# The strain along [010] under uniaxial stress at which WP2 (C2/m) attains a prescribed transverse strain

The target is a transverse strain of 0.162 % for WP2 (C2/m), with a tolerance of 0.030 %. The strain along [010] under uniaxial stress is varied between runs, each calculated with PBEsol in Quantum ESPRESSO. At settings other than -1.6, -0.8, +0.8 and +1.6 %, no runs could be done.

The first run, at +1.6 %, gives -0.279 %. The current result is too low, and a crystal that is stretched in one direction usually shrinks across it. This fixes the side on which the next setting is chosen. At -0.8 % the calculation gives 0.146 %. With this value the tolerance is met, and the search is complete.